For ZnCO3 (R-3c), we seek the biaxial strain in the (10-10) plane at which the in-plane stress equals -3.339 GPa within 0.600 GPa, using PBEsol calculations in SIESTA. For reference, the available settings are -3, -1.5, +1.5 and +3 %, and no others.

A first run is made at +3 %. The result is 5.496 GPa. So far the result is too high, and more stretching needs more tensile stress. The search therefore continues with +1.5 %, and the value becomes 2.947 GPa.

From the last two runs, a linear estimate gives roughly -2.2 %. The next run is at -1.5 %, the nearest available setting, with a result of -3.339 GPa. That is close enough to the target of -3.339 GPa, and the search stops here.